The aim is the strain along [1-100] under uniaxial stress that brings the volume per atom of AuPd3Sn2 (P-3m1) to 16.97 Å³, within 0.01 Å³. Calculations with PBEsol in GPAW answer this. Computations were restricted to -2, -1, 0, +1 and +2 %.

The calculation at -2 % comes first and gives 16.94 Å³.

The value so far is too low. Since stretching a crystal usually gives it more volume, the next setting is 0 %, which gives 17.00 Å³.

A linear estimate from the last two runs puts the target at about -1.0 %. The nearest setting available is -1 %, which gives 16.97 Å³.

This meets the target within tolerance, which ends the search.